To find a crystal with a band gap of 3.470 eV, within 0.100 eV, candidates from a set of 14 crystals that contain nitrogen are calculated one by one. The calculations use SCAN in VASP 6.6.1. The crystal structures had been relaxed with PBE before these calculations were made. For every candidate, the mean atomic mass is already known. It is given in the following table.

```
candidate,structure,mean atomic mass (u)
Y2AlN3,P-3m1,41.14
RbTiCuN2,P-4m2,44.98
Si2Ge2SN4O,Cm,30.55
YScGaInN4,Pmm2,46.80
Ga3AsN2,I-4m2,52.02
TiTa2CN2,Cm,74.97
AlIn2N3,Cmc2_1,49.77
TaN,I4_1md,97.48
Zr2N2O,I4/mmm,45.29
Al5Ga3N8,P-4,28.51
LiZnN,P4_2/mmc,28.78
AgNO3,R-3c,33.97
Nb2WCN2,Immm,68.28
Al2In4As3N3,Cm,65.00
```

Among crystals that contain nitrogen, earlier results suggest that the band gap mostly falls as the mean atomic mass rises. The search uses this to choose the next candidate. The first candidate is YScGaInN4, and its band gap comes out as 1.984 eV. The last result is too low, so a crystal with a lower mean atomic mass is next: Al5Ga3N8, whose mean atomic mass is 28.51 u. It gives 3.492 eV. This crystal fits the search, and no further candidates are needed.